One of 8 films that contain yttrium is to be identified whose surface energy comes to 0.91 J/m², within 0.03 J/m². The candidates are calculated in turn with r2SCAN in the unnamed code.

For each candidate, the table below gives the mean nearest-neighbour distance obtained in previous calculations.

| candidate | crystal structure | film | mean nearest-neighbour distance (Å) |
|---|---|---|---|
| YAlO3(11-20) | R-3c | 8.0 Å | 1.9270 |
| YNbBe2Si2(11-20) | P-3m1 | 3.7 Å | 2.3571 |
| Y2ScGaN4(11-20) | R3m | 4.9 Å | 2.0368 |
| YPtSb(110) | half-Heusler | 13.9 Å | 2.7831 |
| Y2Hf2O7(010) | C2/m | 9.4 Å | 2.0028 |
| LaY(11-20) | P3m1 | 7.4 Å | 3.4772 |
| YScInN3(11-20) | P3m1 | 5.0 Å | 2.1420 |
| YScPb(100) | I4/mmm | 6.7 Å | 3.1277 |

Among films that contain yttrium, a larger mean nearest-neighbour distance has mostly gone with a lower surface energy in earlier results, and the choice is made accordingly.

1. Starting with YScInN3(11-20), one obtains 2.43 J/m².
2. Too high a result calls for a larger mean nearest-neighbour distance. The candidate LaY(11-20), at 3.4772 Å, gives 0.93 J/m².

With this result the search among the crystals is complete, after two runs.